**A search through crystals of space group P4/mmm for a given linear thermal expansion coefficient at 300 K**

This search aims to find which of 10 crystals of space group P4/mmm reaches a linear thermal expansion coefficient at 300 K of 40 ×10⁻⁶/K, to within 1 ×10⁻⁶/K. The calculations use PET-OMAD-S in UPET, one crystal after another. Previous calculations supply the starting point here, namely the shear modulus of each candidate:

```
candidate  shear modulus (GPa)
YScSb2                      35
Ti2CuRu                     65
TiGaN2                     157
Mg4SiPb                     31
HfTa3C4                    162
La2PTe                      19
YScS2                       46
LiScPd2                     43
RbKCl2                       9
Hg2Pt                       29
```

For crystals of space group P4/mmm, previous calculations show that those with a higher shear modulus usually have a smaller linear thermal expansion coefficient at 300 K, and the search makes use of this trend. For YScSb2, the first crystal tried, the result is 13 ×10⁻⁶/K. The result falls short, which calls for a crystal with a lower shear modulus. The choice falls on RbKCl2, at 9 GPa, and the calculation gives 40 ×10⁻⁶/K. This is within the tolerance of the target value, so this crystal is the answer.